Among 13 crystals of space group Cm, we look for a band gap of 2.6 eV, with a tolerance of 0.1 eV. The band gap is calculated with PBEsol in Quantum ESPRESSO 7.5, one crystal after another. All calculations start from structures relaxed with r2SCAN. Below, each candidate is shown with its mean atomic mass, which is known beforehand.

| candidate | mean atomic mass (u) |
|---|---|
| LaYO3 | 55.16 |
| AlGaIn8Sb10 | 111.64 |
| Zn3HgSe2S2 | 77.35 |
| Si3Ge2Sn3PbC3 | 69.07 |
| YScAl2N4 | 30.48 |
| Nb2O5 | 37.97 |
| Al4In2As3P3 | 54.60 |
| Si5Ge4PbC2 | 55.18 |
| NbVO5 | 31.98 |
| Cd3HgSe2S2 | 94.99 |
| ZnBeCdHgS4 | 64.45 |
| AlGa5In2As8 | 75.29 |
| KTlAg6Se4 | 100.55 |

For crystals of space group Cm, earlier results suggest that as the mean atomic mass rises, the band gap tends to fall. That helps in choosing which candidate to try. The first candidate is Cd3HgSe2S2, and its band gap comes out as 0.2 eV. This is too low, so we go to a crystal with a lower mean atomic mass: Nb2O5, whose mean atomic mass is 37.97 u. It gives 2.6 eV. The search ends here, since this crystal is the one sought.